The question was which of 8 crystals of space group Pm that contain sulfur had a band gap of 0.35 eV, within 0.02 eV. I calculated the band gap for one candidate at a time with LDA in GPAW 26.7.0 with local orbitals. The structures were not relaxed in these runs, as that had already been done with r2SCAN+rVV10. Here is the mean atomic mass for each candidate, which was known beforehand.

| candidate | mean atomic mass (u) |
|---|---|
| Sn4TeSe2S | 99.06 |
| Ge4Te2SeS | 82.09 |
| Ge4Se3S | 69.94 |
| Sn4Se3S | 92.98 |
| Ge4TeSe2S | 76.02 |
| Sn8Te3Se4S | 105.03 |
| Ge8Te3Se4S | 81.99 |
| Pb4TeSe2S | 143.30 |

For crystals of space group Pm that contain sulfur, a higher mean atomic mass had mostly gone with a smaller band gap in earlier results. I chose candidates with that in mind.

First I calculated Ge8Te3Se4S. Its band gap was 0.65 eV.

Too high, so I moved to a higher mean atomic mass and tried Sn8Te3Se4S, whose mean atomic mass is 105.03 u. The result was 0.56 eV.

Since the value was too high, I went for Pb4TeSe2S, with a higher mean atomic mass of 143.30 u. It came out at 0.36 eV.

That was within the tolerance of the target, so this crystal was the one I was looking for.